### Finding the pressure that gives LaAlO3 (cubic perovskite) the wanted mean nearest-neighbour distance

I looked for the pressure that brings the mean nearest-neighbour distance of LaAlO3 (cubic perovskite) to 2.013 Å, within 0.002 Å, using r2SCAN+D4 in VASP 6.6.1. Keep in mind that runs are only possible at 0, 3, 6, 9 and 12 GPa, so the answer has to be one of those settings.

The first run, at 0 GPa, gives 2.044 Å.
As the value is too high and pressure usually brings the atoms closer together, the search shifts to 6 GPa. That run gave 2.026 Å.
Drawing a straight line through the last two results puts the target at roughly 10.3 GPa. The closest available setting, 9 GPa, gives 2.018 Å.
Going by a straight line through the previous two points, the target should be near 10.9 GPa. At 12 GPa, the nearest setting on offer, the result is 2.010 Å.
That's where the search stops, with no setting inside the tolerance. The target, 2.013 Å, lies between what 9 GPa and 12 GPa give, and those two are neighbours. 12 GPa is the closer of the pair at 2.010 Å, and linear interpolation puts the crossing near 10.9 GPa.